A crystal with a chosen volume per atom from among crystals that contain lithium

This search covers 12 crystals that contain lithium and targets a volume per atom of 17.2 Å³ within 0.4 Å³. The volume per atom is calculated for each candidate in turn, with PBE in VASP. Each candidate's mean atomic mass is already available, as shown below.

```
candidate       structure  mean atomic mass (u)
BaLi4PrCr8           Ima2                 51.57
LiHo4Fe4Cu3        P6_3mc                 90.06
LiZnN        half-Heusler                 28.78
Cs2LiLaI6           Fm-3m                117.31
LiBS2               I-42d                 20.47
LiInO2           I4_1/amd                 38.44
LiNiSn2             P-3m1                 75.76
KLiH2O2              Amm2                 13.34
Li6Hf2Se7            C2/c                 63.43
Li2AlIn           Heusler                 38.92
LiHfFeO4            I-4m2                 43.61
Li4FeF7             F-43m                 18.05
```

In earlier results for crystals that contain lithium, candidates with a higher mean atomic mass were mostly those with a larger volume per atom. This informs which one we try next.

1. We start with KLiH2O2, which gives 12.8 Å³.
2. The value is too low, and LiZnN, having a higher mean atomic mass of 28.78 u, is therefore examined. It gives 10.0 Å³.
3. The result for LiZnN moved away from the target, against the rule of thumb, so the mean atomic mass is not all that counts. We continue the search. Since the value falls short, we try BaLi4PrCr8, whose mean atomic mass is higher at 51.57 u. It gives 17.3 Å³.

This crystal fits the search, and no further candidates need to be checked.